# Finding a wanted mean nearest-neighbour distance among crystals of space group C2/m

Among 16 crystals of space group C2/m, one with a mean nearest-neighbour distance of 2.49 Å is sought. The tolerance is 0.02 Å. Candidates are calculated one after the other with EAM in LAMMPS. The table below gives the known mean atomic mass of each candidate.

| candidate | mean atomic mass (u) |
|---|---|
| AlNi | 43 |
| Ni5Au2 | 98 |
| Ag3W5 | 155 |
| Ni2Au | 105 |
| NiCu3 | 62 |
| TiAl4 | 31 |
| NiCu5 | 63 |
| CoNi4 | 59 |
| Au4Pd | 179 |
| Al4Ni3 | 41 |
| CuAu7 | 180 |
| Al4Ni | 33 |
| NiPd | 83 |
| Fe2CoNi3Pd2 | 70 |
| W4Mo | 166 |
| Fe3Ni8Pt | 69 |

Earlier results for crystals of space group C2/m show a trend. Those with a higher mean atomic mass mostly have a larger mean nearest-neighbour distance. This guides the choice. The rule applies only to crystals of space group C2/m.

First candidate: NiCu3. The calculation gives 2.53 Å.

This lies above the target. The search moves to a lower mean atomic mass. The candidate is AlNi (43 u), and it gives 2.45 Å.

Linear estimate: the target lies at a mean atomic mass of about 53 u. Among those left, CoNi4 is closest, with 59 u. It gives 2.49 Å.

It matches the target of 2.49 Å. The search stops after three runs.